**The pressure needed for a target minimum direct gap in YNbO4 (I-4m2)**

This search looks for the pressure at which the minimum direct gap of YNbO4 (I-4m2) hits 2.47 eV to within 0.01 eV, using PBE as implemented in CP2K 2026.2. Keep in mind that the geometries were taken from a PBEsol relaxation done beforehand. Calculations can be done at 0, 4, 8 and 12 GPa, and at no other setting.

Starting point: 0 GPa, which gives 2.37 eV. With the first run at an end of the range and its value too low, there is just one side left to search. Next in line is 8 GPa, giving 2.45 eV. We moved in the right direction, just not far enough. The next run is at 12 GPa, further on, and gives 2.47 eV. That is within the tolerance, so the search ends here.

To keep the record complete, every run described above appears in the table below, earliest first.

| pressure (GPa) | minimum direct gap (eV) |
|---|---|
| 0 | 2.37 |
| 8 | 2.45 |
| 12 | 2.47 |